The aim is to find the biaxial strain in the (0001) plane at which In4SbAs2P (R3m) has a volume per atom of 30.0 Å³, to within 0.1 Å³. Each run uses PBE in SIESTA 5.4.2. Results can be obtained at -2.25, -1.5, -0.75 and 0 %, but not at intermediate settings.

The search begins at 0 %, which gives 31.0 Å³. It is established that stretching a crystal usually gives it more volume. With the value so far too high, the search continues at -0.75 %. The result is 30.6 Å³. Since the last change fell short of the target, the search goes further, to -2.25 %. It yields 30.0 Å³. This is within the tolerance, and the search ends.

For reference, the runs are tabulated below in the sequence in which they were carried out.

\begin{tabular}{lr}
\hline
strain (\%) & volume per atom (Å³) \\
\hline
0 & 31.0 \\
-0.75 & 30.6 \\
-2.25 & 30.0 \\
\hline
\end{tabular}